Which of these 13 crystals of four elements has an elastic constant C13 of 50.0 GPa, within 6.0 GPa? We find out by running MACE-MPA-0 in MACE 0.3.16 on one candidate at a time.

Earlier calculations already give the volume per atom of each candidate, so we list them here.

| candidate | volume per atom (Å³) |
|---|---|
| CoNiIrSi6 (P3m1) | 13.986 |
| LaIn2BO6 (R32) | 13.146 |
| KGdSn2O6 (P4/mmm) | 13.528 |
| Zr3HfW2N6 (P-3m1) | 11.623 |
| Si2Ge2SnC (P3m1) | 19.942 |
| MnAlCdCu (P4mm) | 14.972 |
| Ca2TiSnO6 (P4/mmm) | 12.608 |
| Ti3Ta2CuRh4 (P4mm) | 15.171 |
| AlBiAsP (P3m1) | 26.932 |
| InAu9SnSb (P4mm) | 19.560 |
| Mn2AlInCo4 (R-3m) | 12.623 |
| Pb4Te2SeS (P4/mmm) | 32.401 |
| AlBiTeO2 (I4mm) | 18.724 |

If we look at earlier results for crystals of four elements, a larger volume per atom mostly comes with a lower elastic constant C13. We choose the next candidate with that in mind.

1. We start with InAu9SnSb, and its elastic constant C13 comes out at 95.8 GPa.
2. Too high. We move to a larger volume per atom and take AlBiAsP, whose volume per atom is 26.932 Å³. It gives 35.6 GPa.
3. Since we're below the target, we try Si2Ge2SnC, with its smaller volume per atom of 19.942 Å³. It gives 48.5 GPa.

That matches what we want, so this crystal is our answer.